Here we search for the share of C replaced by P that gives TaNbC2 (P-6m2) a lattice parameter c of 5.3764 Å, within 0.0200 Å. Each run is a calculation with PET-OMat-S in UPET. We can only run the calculations at the following settings: 0, 5.56, 12.5 and 25 %. Values in between are not available.

For a start, we try 12.5 %, which gives 5.5465 Å. We are above the target, and one run is not enough to know the direction. So the next run is at 25 %, and it gives 5.7371 Å. Following a straight line through the last two runs, the target should be at about 1.3 %. So we try 0 %, the nearest available setting, and get 5.3816 Å. This falls within the tolerance, so the search is finished.